## Matching a target maximum zone-centre phonon frequency without LO shift within a set of crystals of two elements

Our target is a maximum zone-centre phonon frequency without LO shift of 693.1 cm⁻¹, within 10.0 cm⁻¹, among 12 crystals of two elements. Candidates are calculated one at a time with PBE in GPAW 26.7.0.

The mean nearest-neighbour distance of each candidate is known from earlier calculations and is listed below.

```
candidate	mean nearest-neighbour distance (Å)
CuCl (wurtzite)	2.3408
MnS (rock salt)	2.5434
Li9Ge4 (P6_3/mmc)	2.6040
OsO2 (rutile)	1.9608
MgZn2 (cubic Laves)	2.7538
PdSb2 (Pa-3)	2.7162
MnZn (CsCl type)	2.5892
NbV (Cmmm)	2.6776
K3Sb (Fm-3m)	3.6962
Ga2Au (P4/mmm)	2.6257
VTe2 (CdI2 type)	2.7066
RuAs2 (Pnnm)	2.4642
```

We are guided by earlier results for crystals of two elements, in which a larger mean nearest-neighbour distance mostly came with a lower maximum zone-centre phonon frequency without LO shift. The search starts with RuAs2, which gives 292.4 cm⁻¹. The value lies below the target, so we move to OsO2, whose smaller mean nearest-neighbour distance of 1.9608 Å should help. It gives 690.1 cm⁻¹. This is close enough to 693.1 cm⁻¹ to satisfy the tolerance, and we take this crystal as the result.